Using PBE+D3(BJ) in VASP, we searched among 11 point defects in crystals that contain tin for one whose change in volume per atom is −1.17 %, allowing a deviation of 0.20 %, and calculated the candidates one by one. For each of the candidates, the distance to the site's neighbours is available from previous calculations, as shown below.

```
candidate,crystal structure,defect,mean distance to neighbours (Å)
HfSn2SeS5,P3m1,20% Sb,3.0362
SnSeS,P2_1/m,25% Al,2.5263
ZrSnTe4,P-3m1,"Nb-doped, cell of 24 atoms",2.7857
ZrSnTeSe3,P3m1,"Sb-doped, cell of 24 atoms",2.7803
TiSnSeS3,P3m1,"Zr-doped, cell of 24 atoms",2.5552
ZrHfSnS6,P3m1,"Se-doped, cell of 36 atoms",2.6781
Sn2Te2SeS,P3m1,"I-doped, cell of 24 atoms",3.1017
PtSnSe2S2,P2/m,"Al-doped, cell of 24 atoms",2.5246
TaSnSe4,P-3m1,"In-doped, cell of 24 atoms",2.7483
Sn2Se3S,P3m1,"Sb-doped, cell of 24 atoms",2.7602
Sn4SeS7,Cm,"Te-doped, cell of 24 atoms",2.8638
```

Since earlier work on point defects in crystals that contain tin found that a larger distance to the site's neighbours usually accompanies a larger change in volume per atom, the candidates were chosen with this in mind.

The search opened with Se-doped ZrHfSnS6, which gave 0.75 %.

That was higher than wanted, so the search continued with Zr-doped TiSnSeS3, which has a smaller distance to the site's neighbours at 2.5552 Å. Its result was −0.05 %.

Since the value lay above the target, the next candidate was Al-doped PtSnSe2S2, which has a smaller distance to the site's neighbours of 2.5246 Å, and its calculation returned −1.29 %.

The search therefore stopped with this crystal as the one being looked for.